For Na4SrTe2F2 (P4/mmm), the pressure is varied until the mean nearest-neighbour distance lies within 0.005 Å of 2.555 Å. The mean nearest-neighbour distance at each setting is calculated with SevenNet-0+D3(BJ) in SevenNet 0.13.0. Runs are available only at 0, 1, 2 and 4 GPa.

Run 1 at 0 GPa: 2.615 Å. The current value is too high, and pressure usually brings the atoms closer together. This points to 1 GPa as the next setting. It gives 2.581 Å. A straight line through the last two runs reaches the target at about 1.8 GPa. The nearest available setting, 2 GPa, gives 2.558 Å. This is within the tolerance, and the search ends.

The table below lists all runs described above in the order in which they were made.

| pressure (GPa) | mean nearest-neighbour distance (Å) |
|---|---|
| 0 | 2.615 |
| 1 | 2.581 |
| 2 | 2.558 |